Calculations with PBEsol in SIESTA were made one candidate at a time to find which of 11 crystals of space group C2/m had a band gap of 2.342 eV, with a tolerance of 0.090 eV. The crystal structures had been relaxed beforehand with PBE.

For every candidate, the mean atomic mass had been known beforehand. The values are given below.

| candidate | mean atomic mass (u) |
|---|---|
| TaAlO4 | 45 |
| GaInSb2 | 107 |
| Sc2AlN3 | 26 |
| NiPt | 127 |
| V2Zn2O7 | 31 |
| Al2GaIn3N6 | 46 |
| TiPt2SnS8 | 68 |
| HfPt2SnS8 | 79 |
| Hf6C5 | 103 |
| ZrPt2SnS8 | 71 |
| NiBi2 | 159 |

For crystals of space group C2/m, earlier work had found that the band gap tended to be smaller when the mean atomic mass was higher. This served as a guide in choosing candidates.

The first crystal calculated was TiPt2SnS8. Its band gap came out at 0.309 eV. Too low a value led to V2Zn2O7, whose mean atomic mass of 31 u was lower. The calculation gave 2.314 eV. The crystal examined last was accordingly the one being looked for.